Searching among crystals of 5 elements for a target band gap

The question in this part is which of 8 crystals of 5 elements has a band gap of 4.232 eV, within 0.200 eV, where the band gap is calculated for one candidate at a time with WC in SIESTA 5.4.2. All calculations were done on structures that had previously been relaxed with r2SCAN. The mean atomic mass of every candidate is already known and is listed in the table below.

<table>
<tr><th>candidate</th><th>structure</th><th>mean atomic mass (u)</th></tr>
<tr><td>HfGa4Si2GeO14</td><td>Cm</td><td>37</td></tr>
<tr><td>NiPd3Pt2SiGe2</td><td>Pm</td><td>105</td></tr>
<tr><td>HfIn4Si2GeO14</td><td>Cm</td><td>45</td></tr>
<tr><td>Sc4HfSi2GeO14</td><td>Cm</td><td>32</td></tr>
<tr><td>ZnAgAuGeTe4</td><td>P2</td><td>119</td></tr>
<tr><td>HfAl4Si2GeO14</td><td>Cm</td><td>29</td></tr>
<tr><td>Zn2Cu2SiSn3P8</td><td>C2</td><td>56</td></tr>
<tr><td>ZnAgAuGeTe4</td><td>I-4</td><td>119</td></tr>
</table>

Previous results for crystals of 5 elements reveal a tendency for a higher mean atomic mass to accompany a smaller band gap, and the candidates were chosen with this in mind.

Starting with ZnAgAuGeTe4 (I-4), the band gap comes out as 0.000 eV. The result is too low, which points to a lower mean atomic mass. The next candidate is therefore Sc4HfSi2GeO14, with a mean atomic mass of 32 u, and it gives 4.293 eV. This is close enough to the target of 4.232 eV, so this crystal is the one that was sought, found after two runs.